At which thickness of a film with (0001) faces does Li3Ga2 (R-3m) have a density of states near the Fermi level of 0.55 states/eV per atom, within 0.01 states/eV per atom? To be answered by WC calculations in FLEUR MaX-R8.1. Crystal structures were relaxed with r2SCAN before these calculations. Runs are available only at 4.6, 9.2, 13.8 and 18.4 Å.

Initial setting 18.4 Å, result 0.36 states/eV per atom.

Result of the first run is below the target. That run already sat at the limit of the range, so the search can only move one way. 13.8 Å gives 0.39 states/eV per atom.

Right direction, not far enough. Next at 9.2 Å: 0.48 states/eV per atom.

The last step helped but did not reach the target, so 4.6 Å is next. It gives 0.55 states/eV per atom.

That meets the tolerance. No further runs needed.